The strain along [1-100] under uniaxial stress is sought at which the mean nearest-neighbour distance of LiTaAuCl6 (R3) comes to 2.418 Å, to within 0.001 Å. Runs use rev-vdW-DF2 with VASP. Calculations are available only at -3, -2, -1 and 0 %.

The first run, at 0 %, gives 2.428 Å. The current result is too high, and stretching a crystal usually moves its atoms apart. The search therefore moves to −1 %. This gives 2.424 Å.

Since the last step fell short in the right direction, the search moves on to −2 %. The result is 2.421 Å. A straight line through the last two runs reaches the target at about −3.0 %. The nearest available setting, −3 %, gives 2.418 Å. This value is close enough to 2.418 Å, so no further runs are needed. Total: four runs.

All runs described above are listed below in the order in which they were made.

\begin{tabular}{lr}
\hline
strain (\%) & mean nearest-neighbour distance (Å) \\
\hline
0 & 2.428 \\
-1 & 2.424 \\
-2 & 2.421 \\
-3 & 2.418 \\
\hline
\end{tabular}